The shortest interatomic distance of Li (bcc) is to be brought to 2.50 Å, within 0.05 Å, by adjusting the pressure. Each run is a PBE calculation in the unnamed plane-wave code. Results can be obtained at -2, -1, 0, 1.8, 4.2, 9, 30 and 60 GPa and at no other setting.

Starting at 1.8 GPa, one obtains 2.87 Å. It is known that pressure usually brings the atoms closer together. With the current value too high, the appropriate next setting is therefore 9 GPa, giving 2.64 Å. The previous step moved towards the target without reaching it. Continuing to 30 GPa yields 2.37 Å. No available setting meets the target. Settings 9 GPa and 30 GPa are adjacent and bracket 2.50 Å, yet both miss it by more than the tolerance. The nearer result, 2.37 Å, comes from 30 GPa, and a straight line between the two results crosses the target at roughly 19.9 GPa.